We set out to find which biaxial strain in the (001) plane gives ZrHf3O8 (P-42m) a minimum direct gap of 4.368 eV, within 0.020 eV, by calculating with PBE in VASP 6.6.1. The calculations can only be run at a fixed set of settings, however: 0, +0.8, +1.6 and +2.4 %.

At +2.4 %, the starting point, the result is 4.038 eV. The search began at an extreme setting, and the result came out too low. That leaves settings on one side only. Trying +1.6 % next gives 4.204 eV.

Drawing a straight line through the two most recent results puts the target near +0.81 %. We run at +0.8 %, the closest setting on offer, and get 4.378 eV. Close enough to the target of 4.368 eV, that result ends the search.

The full sequence of calculations, as described above, is set out in the table below.

| strain (%) | minimum direct gap (eV) |
|---|---|
| 2.4 | 4.038 |
| 1.6 | 4.204 |
| 0.8 | 4.378 |